The aim is to find, among 12 point defects in crystals that contain selenium, one with a change in volume per atom of -1.96 % (tolerance 0.30 %). Each candidate is calculated in turn with r2SCAN+rVV10 in VASP. The table lists the distance to the site's neighbours of each candidate, taken from earlier calculations.

```
candidate   crystal structure                                                                defect  mean distance to neighbours (Å)
TiMoSe4                 P-6m2                                                                25% As                             2.51
ReMo3Se4S4                 Pm                                                                25% Br                             2.86
GeSe                     Pnma                                                              12.5% Pt                             2.43
MoSe2                P6_3/mmc                                                                25% Ca                             2.88
SnSeS                    P3m1                                                                25% Al                             2.46
TaSnSe4                 P-3m1                                            Nb-doped, cell of 24 atoms                             2.65
WMo3Te7Se                P3m1                                            Cr-doped, cell of 48 atoms                             2.64
GeBi2Se4                  R3m                                            Sb-doped, cell of 28 atoms                             2.72
Pt2Se3S                  P3m1                                            Sb-doped, cell of 24 atoms                             2.65
Cd3TeSeS                 P3m1  Bi-doped, −1.5% biaxial strain in the (0001) plane, cell of 24 atoms                             2.82
Sn4Se3S5                 P3m1                                                              8.33% Bi                             2.81
ZrWTeSe3                P-3m1                                                              16.7% In                             2.76
```

The choice is guided by earlier results for point defects in crystals that contain selenium: where the distance to the site's neighbours is larger, the change in volume per atom is mostly larger.

Starting with Bi-doped Cd3TeSeS, the change in volume per atom comes out as 1.05 %. Above the target, hence Nb-doped TaSnSe4 next, whose distance to the site's neighbours of 2.65 Å is smaller. Result: -0.02 %. Too high. Next is Cr-doped WMo3Te7Se, with the smaller distance to the site's neighbours of 2.64 Å, giving -0.33 %. Since the value is too high, we pick TiMoSe4 with 25% As with its smaller distance to the site's neighbours (2.51 Å) and obtain -1.13 %. Above the target, hence SnSeS with 25% Al next, whose distance to the site's neighbours of 2.46 Å is smaller. Result: -5.85 %. The search ends without a match. The results so far and the search rule put the wanted distance to the site's neighbours between 2.46 Å and 2.51 Å, and no untried candidate falls in that range. The closest result was that of TiMoSe4 with 25% As, at -1.13 %.